Task: among 12 crystals of space group R3, locate one whose band gap lies within 0.200 eV of 4.786 eV. Each candidate gets its own PBE0@PBE calculation in GPAW. We take structures that were relaxed beforehand with PBE, not with the method of these calculations.

Each candidate comes with a known mean atomic mass, as follows:

| candidate | mean atomic mass (u) |
|---|---|
| Li5AuCl6 | 37.03 |
| HfZn2SiO6 | 43.33 |
| TaNbH2O6 | 37.19 |
| Li2NbPO6 | 23.38 |
| LiTaNbAgO6 | 48.47 |
| Y3GaO6 | 43.24 |
| Mg2HfGeO6 | 39.57 |
| KLiTa2O6 | 50.39 |
| GaIn2BiSe6 | 98.22 |
| ZnCdGeSnO6 | 46.51 |
| Ga2InBiO6 | 55.92 |
| NaLiNbSbS6 | 43.70 |

Among crystals of space group R3, a higher mean atomic mass mostly goes with a smaller band gap, according to earlier results. The search uses this to pick candidates.

We begin the search at NaLiNbSbS6, which yields 2.023 eV.

Since the value is too low, we try Li2NbPO6, which has a lower mean atomic mass (23.38 u). Result: 5.857 eV.

The linear estimate from the last two results points to a mean atomic mass near 29.06 u. The closest remaining candidate is Li5AuCl6, at 37.03 u. Result: 4.739 eV.

That matches 4.786 eV, and the search ends with this crystal after three runs.